We want the volume per atom of Zn5CdSeS5 (P3m1) to come to 20.895 Å³, within 0.040 Å³, and ask which biaxial strain in the (11-20) plane achieves this. The answer comes from Stillinger-Weber calculations in LAMMPS 22 Jul 2025. We can carry out runs at -2, -1, 0, +1 and +2 % and at no other settings.

Our first calculation is made at 0 %. It gives 21.114 Å³. So far the value is too high. Physics gives a clear hint here: stretching a crystal usually gives it more volume. Following that hint, we move to -1 % and obtain 20.881 Å³. This result lies within the tolerance, which completes the search. Interpolation between the runs places exactly 20.895 Å³ at about -0.94 %.